### Finding the strain along [001] under uniaxial stress at which GaCuO2 (Cmc2_1) reaches a target volume per atom

The volume per atom of GaCuO2 (Cmc2_1) depends on the strain along [001] under uniaxial stress. Runs with rev-vdW-DF2 in VASP are used to find where it comes to 11.76 Å³, within 0.01 Å³. Runs can only be done at -0.8, 0, +0.8 and +1.6 %. Nothing in between is available.

A first run at -0.8 % gives a value of 11.67 Å³. The value so far is too low. Since stretching a crystal usually gives it more volume, the next run moves to +0.8 %, which gives 11.76 Å³. This lies within the tolerance, and the search ends.